## Selecting among crystals that contain antimony by Debye temperature

This section identifies which of 10 crystals that contain antimony reaches a Debye temperature of 321.9 K to within 10.0 K. Each candidate is calculated in turn with AM05 in SIESTA.

The mean nearest-neighbour distance of each candidate is known from earlier calculations and is listed below.

| candidate | mean nearest-neighbour distance (Å) |
|---|---|
| Al2SbP (P-4m2) | 2.4864 |
| NiSb (NiAs type) | 2.5680 |
| K2TaSbO6 (Fm-3m) | 2.1547 |
| InSb (zinc blende) | 2.8442 |
| Ta2SbPS2 (Cm) | 2.4911 |
| NaMgSb (P4/nmm) | 3.0069 |
| Ga2SbP (P-4m2) | 2.4800 |
| GaCu6Sb (Pmm2) | 2.5648 |
| BSb (wurtzite) | 2.2728 |
| SnSb (rock salt) | 3.0594 |

For crystals that contain antimony, earlier results indicate that the Debye temperature is mostly lower where the mean nearest-neighbour distance is larger. This trend guides the search.

The calculation begins with GaCu6Sb and yields 333.7 K. Since the result exceeds the target, the next candidate has a larger mean nearest-neighbour distance. This is NiSb (2.5680 Å), which gives 325.8 K. With a result matching 321.9 K, this crystal is the one sought, identified after two runs.